For 13 crystals of space group Imm2 that contain phosphorus, the aim is to find one with a shear modulus of 15 GPa (tolerance 3 GPa). The shear modulus was obtained one candidate at a time, using MACE-MPA-0 in MACE. Earlier calculations provide formation energy for all candidates, as summarised below.

| candidate | formation energy (eV/atom) |
|---|---|
| Al3BiAsP | -0.28 |
| In3SbP2 | -0.18 |
| AlGaBP3 | -0.27 |
| Al3Ga2AsP4 | -0.52 |
| Al3P2N | -0.79 |
| In3BiAsP | -0.12 |
| Ga8As2PN5 | -0.16 |
| HfVP2 | -0.92 |
| TaNbP2 | -0.93 |
| Ga3BiAsP | -0.21 |
| In3As2P | -0.25 |
| Al3In2As4P | -0.39 |
| AlGa4As4P | -0.40 |

Since earlier results for crystals of space group Imm2 that contain phosphorus show that a lower shear modulus is mostly found together with a higher formation energy, the candidates were chosen accordingly.

Starting with Al3BiAsP, a value of 26 GPa is found. As the result is above the target, In3SbP2 was chosen next for its higher formation energy (-0.18 eV/atom). This gives 22 GPa. This is too high, so a crystal with a higher formation energy is taken next: In3BiAsP, with a formation energy of -0.12 eV/atom. It gives 16 GPa. With the target of 15 GPa matched within tolerance, the search ends at this crystal after three runs.